# Choosing the strain along [001] under uniaxial stress that gives ZrHf3O8 (I-42m) its target effective electron mass

The effective electron mass of ZrHf3O8 (I-42m) is to be brought to 0.75 mₑ, within 0.01 mₑ, by choosing the strain along [001] under uniaxial stress. Each run is a PBEsol calculation in VASP. Calculations can only be run at the following settings: -3, -2, -1 and 0 %.

The first run, at 0 %, gives 0.81 mₑ.

The first run, at the outermost setting, gave a value that is too high. With that, the search can only move in one direction. Next comes -2 %, with a result of 0.75 mₑ. This falls within the tolerance, which ends the search.